# Finding the pressure at which Ru (hcp) reaches a target volume per atom

Calculations with EAM in LAMMPS 22 Jul 2025 are used to find the pressure at which the volume per atom of Ru (hcp) equals 13.45 Å³ within 0.01 Å³. The choice is limited to 0, 2.5, 5 and 10 GPa, since calculations are possible at these settings and at no others.

The first run, at 0 GPa, gives 13.58 Å³. It is known that pressure lowers the volume per atom. Because the current value is too high, the next run used 5 GPa and obtained 13.45 Å³. This is within the tolerance. The search is complete after two runs.